Mg3Bi2 (C2/m): the share of Bi replaced by As required for a prescribed Young's modulus

Calculations at the PBEsol level in VASP 6.6.1 were used to locate the share of Bi replaced by As at which Mg3Bi2 (C2/m) attains a Young's modulus of 49 GPa, to within 1 GPa. Runs can be carried out only at 0, 50, 75 and 100 %, with no intermediate settings.

Starting at 100 %, we obtain 68 GPa. With the first run placed at one end of the range of settings and its result too high, all remaining candidates lie on a single side. Among them, 50 % comes next, and it gives 49 GPa. With this result inside the tolerance, the search stops, having taken two runs in total.